**Determination of the biaxial strain in the (001) plane required for a target minimum direct gap in YPtSb (half-Heusler)**

The aim was to identify the biaxial strain in the (001) plane at which YPtSb (half-Heusler) has a minimum direct gap of 0.20 eV, within 0.01 eV. To this end, PBEsol calculations were carried out with Quantum ESPRESSO 7.5. Only the settings -2, -1, 0 and +1 % could be sampled in the calculations.

The first calculation, performed at 0 %, yielded 0.34 eV. The value was too high. To establish the direction of the change, a further run was carried out at -1 %, which gave 0.40 eV. Since the previous change moved the result away from the target, the next run was made on the opposite side, at +1 %, yielding 0.19 eV. The target of 0.20 eV is thus met within the tolerance, and the search was concluded after three runs.